For Al2In3P5 (I-4m2), we seek the biaxial strain in the (001) plane at which the mean nearest-neighbour distance comes to 2.4990 Å within 0.0010 Å, using GFN1-xTB calculations in tblite 0.8.0. Calculations are available only at -2, -1, 0, +1 and +2 %, so the answer must be chosen from these settings.

In the first run, at 0 %, the value obtained is 2.4927 Å. Because stretching a crystal usually moves its atoms apart, a value that is too low calls for a move to +2 %. That setting gives 2.5061 Å. The last two points, joined by a straight line, meet the target at roughly +0.9 %. The closest available setting is +1 %, with a result of 2.4993 Å. With this result inside the tolerance, the search stops.